Among 13 sodium vacancies, a crystal with a defect formation energy of 2.43 eV, within 0.20 eV, was sought. Candidates were calculated one after another with PBE in VASP. Earlier calculations had provided the outward shift of the neighbours for every candidate. These values are given in the following table.

```
candidate  crystal structure                                                                 defect  mean outward shift of neighbours (Å)
NaS2                   I-42d                             Na vacancy (6-fold site), cell of 23 atoms                                  0.10
NaBiTeSe                 R3m                                           Na vacancy, cell of 27 atoms                                  0.04
NaFeN                 Cmc2_1  Na vacancy, −1% biaxial strain in the (10-10) plane, cell of 23 atoms                                  0.02
KNaCl2                P4/mmm                                           Na vacancy, cell of 31 atoms                                  0.31
NaLiAg6                 C2/m                                           Na vacancy, cell of 31 atoms                                 -0.07
Na3ICl2                P-3m1                    Na vacancy (next to 3 Cl and 3 I), cell of 23 atoms                                  0.06
Na2MgPb             P6_3/mmc                                           Na vacancy, cell of 31 atoms                                 -0.17
Na3VH6O7                  R3                                           Na vacancy, cell of 33 atoms                                  0.14
NaTlO2                  R-3m                                           Na vacancy, cell of 27 atoms                                  0.12
Na2PtO2                 Immm  Na vacancy, −1.2% biaxial strain in the (001) plane, cell of 34 atoms                                  0.10
Na2PtC2                P-3m1                                           Na vacancy, cell of 29 atoms                                  0.10
Na3GdBr6                  R3                             Na vacancy (site 1 of 3), cell of 29 atoms                                  0.08
Na3ZrF8                 Cmcm                             Na vacancy (site 2 of 2), cell of 23 atoms                                  0.49
```

In selecting candidates, I relied on the trend found earlier for sodium vacancies: those with a larger outward shift of the neighbours mostly showed a higher defect formation energy.

The calculation for the Na vacancy in NaS2, the first candidate, gave 2.65 eV.

Since the result was too high, the next candidate was chosen with a smaller outward shift of the neighbours. This was the Na vacancy in Na3ICl2 (0.06 Å), which gave 3.19 eV.

The calculation for the Na vacancy in Na3ICl2 did not follow the rule of thumb and led away from the target, so the outward shift of the neighbours was not the only factor. Further candidates were then tried. To bring the value down, the search moved to a smaller outward shift of the neighbours: the Na vacancy in NaFeN, with 0.02 Å, gave 0.68 eV.

A straight line through the last two results gave about 0.05 Å for the outward shift of the neighbours at the target. The candidate left closest to this was the Na vacancy in NaBiTeSe, at 0.04 Å, and it gave 2.51 eV.

This crystal met the target within the tolerance, which concluded the search after four runs.